# Finding a crystal with a chosen density of states near the Fermi level among crystals that contain aluminium

I want to find, among 11 crystals that contain aluminium, one with a density of states near the Fermi level of 0.202 states/eV per atom, within 0.020 states/eV per atom. I compute the candidates one after another with LDA in VASP 6.6.1.

For each candidate the mean nearest-neighbour distance is available from earlier calculations and is listed here.

| candidate | structure | mean nearest-neighbour distance (Å) |
|---|---|---|
| Al2AsN | Pmn2_1 | 2.02 |
| Al2PtRh | P4/mmm | 2.59 |
| TiAl | CsCl type | 2.71 |
| Al2W | Cmmm | 2.64 |
| Sc2AlBi3 | P-6m2 | 2.94 |
| Al3Co | P6_3/mmc | 2.39 |
| AlRu | P2_13 | 2.43 |
| AlAu2Sn | P-6m2 | 2.69 |
| Al2Ga3As2N3 | R3m | 2.05 |
| Al2CoRu | P4/mmm | 2.49 |
| Al3Ru2 | I4/mmm | 2.52 |

I guide the choice by a trend seen in earlier results for crystals that contain aluminium: those with a larger mean nearest-neighbour distance mostly have a higher density of states near the Fermi level.

My first calculation is for Al2AsN. It gives 0.082 states/eV per atom.

Since the result falls short of the target, I choose Al2Ga3As2N3, with a larger mean nearest-neighbour distance of 2.05 Å. It yields 0.185 states/eV per atom.

The result is close enough to 0.202 states/eV per atom, so this crystal is my answer.